Tuning the volume per atom of Sc2AlInN4 (Cm) by pressure

At which pressure does the volume per atom of Sc2AlInN4 (Cm) come to 11.01 Å³, within 0.03 Å³? I settle this with PET-OMat-S calculations in UPET 0.3.1. The set of settings I can compute is fixed to 0, 2.5, 5 and 10 GPa, and no other setting can be checked.

Run 1 is at 0 GPa. It gives 11.16 Å³.

The result so far is too high. Since pressure lowers the volume per atom, I move to 2.5 GPa, which gives 11.02 Å³.

That meets the target of 11.01 Å³ within the tolerance, and the search ends after two runs.